Among 13 crystals of space group P-1, we seek one whose band gap is 1.278 eV, to within 0.200 eV. Runs in GPAW with r2SCAN give the band gap candidate by candidate.

Each candidate already has a calculated formation energy. The values are these:

\begin{tabular}{lr}
\hline
candidate & formation energy (eV/atom) \\
\hline
Hf3SnO8 & -3.26 \\
MgGe2O5 & -2.11 \\
Sr2ZrHfP4 & -1.24 \\
Sc3Al2InN6 & -1.43 \\
Y2Sc4As3Te3 & -1.60 \\
Hf2N2O & -2.36 \\
Zr7N4O8 & -3.04 \\
AlAuPt2F12 & -1.92 \\
Rb4GeO4 & -1.76 \\
Zn2PHSe5 & -0.35 \\
NbAl9W2 & -0.27 \\
Cs3Mg3Br5Cl4 & -2.13 \\
ZrHfGe2O8 & -2.70 \\
\hline
\end{tabular}

For crystals of space group P-1, earlier results link a higher formation energy to a smaller band gap in most cases. The search uses this to pick candidates.

The first candidate is Cs3Mg3Br5Cl4, with a band gap of 4.960 eV.

That is too high, so the next candidate has a higher formation energy: NbAl9W2, at -0.27 eV/atom. It gives 0.000 eV.

The value is too low. Next comes Sr2ZrHfP4, with a lower formation energy of -1.24 eV/atom, and it gives 0.000 eV.

That is too low, so the next candidate has a lower formation energy: AlAuPt2F12, at -1.92 eV/atom. It gives 1.161 eV.

The result matches the target of 1.278 eV within the tolerance. This is the crystal the search looks for.